The question is at which biaxial strain in the (0001) plane the band gap of ZnCdSi2O6 (R3) reaches 2.84 eV, within 0.02 eV. We answer it with PBE+D3(BJ) calculations in GPAW. The crystal structures were relaxed beforehand with r2SCAN, a different method from the one used here. Any run has to use one of 0, +1.5, +3 and +4.5 %. Settings in between are not available.

Starting from 0 %, we obtain 2.94 eV.

The first run used an end of the available range and gave a value above the target. Only settings on one side remain, so +3 % is run next. It gives 2.68 eV.

A linear estimate through the last two runs points to about +1.2 %. We run the nearest setting, +1.5 %, and obtain 2.84 eV.

That is inside the tolerance. No further runs are needed.